Finding the biaxial strain in the (001) plane at which ZrHfTiRuN4 (P2/m) reaches a target density of states near the Fermi level

At what biaxial strain in the (001) plane is the density of states near the Fermi level of ZrHfTiRuN4 (P2/m) equal to 0.743 states/eV per atom, within 0.006 states/eV per atom? We answer with r2SCAN runs in GPAW. Runs are possible only at 0, +1.5, +3 and +4.5 %.

A first run at 0 % yields 0.648 states/eV per atom. Since the first run sat at the end of the range and came out too low, the search can move in one direction only. Step: +1.5 %, giving 0.703 states/eV per atom. A linear estimate gives about +2.6 %. The nearest setting that can be run is +3 %. It gives 0.739 states/eV per atom. This lies within the tolerance, so the search ends after three runs.

The table below collects each run in turn, from first to last.

```
strain (%)  DOS within 0.2 eV of the Fermi level (states/eV per atom)
0                                                               0.648
1.5                                                             0.703
3                                                               0.739
```